Which of 14 films with (11-20) faces that contain sulfur has an ionisation energy of 4.637 eV, within 0.070 eV? We calculated the ionisation energy with HSE03 in VASP, one candidate at a time. The crystal structures had previously been relaxed with PBEsol.

Values of the band gap from earlier calculations are collected for all candidates in the following table.

```
candidate          crystal structure                    film  band gap (eV)
Pb4SeS3(11-20)                  R-3m                   4.2 Å            2.1
LiAlS2(11-20)                   P3m1                   9.4 Å            3.1
Zn3BeSeS3(11-20)                P3m1                   9.4 Å            3.4
Ge2SnSe2S(11-20)                P3m1                   5.9 Å            0.6
CdS(11-20)                         –   8 Å, S at the surface            2.7
Cd2TeS(11-20)                      –  8 Å, Te at the surface            2.6
Cd2SeS(11-20)                      –  8 Å, Se at the surface            2.6
Mg2SeS(11-20)                   R-3m                   9.4 Å            1.8
In2CS(11-20)                    P3m1                   3.8 Å            1.6
CdPbSeS(11-20)                   R3m                   6.1 Å            2.6
CdZnS2(11-20)                   P3m1                   3.9 Å            3.6
Pb5TeSe2S2(11-20)               R-3m                   8.6 Å            1.5
NaCrS2(11-20)                  P-3m1                   7.0 Å            1.2
Be3CdSeS3(11-20)                 R3m                   5.4 Å            2.5
```

Among films with (11-20) faces that contain sulfur, a larger band gap has mostly been found together with a higher ionisation energy in earlier results, and the selection of candidates was guided accordingly. The first candidate, Cd2TeS(11-20), gives an ionisation energy of 6.094 eV. As the result exceeds the target, we turned to a crystal with a smaller band gap, namely Ge2SnSe2S(11-20) (0.6 eV), which yields 4.635 eV. As this value matches the target within the tolerance, the search ends with this crystal, after two runs in total.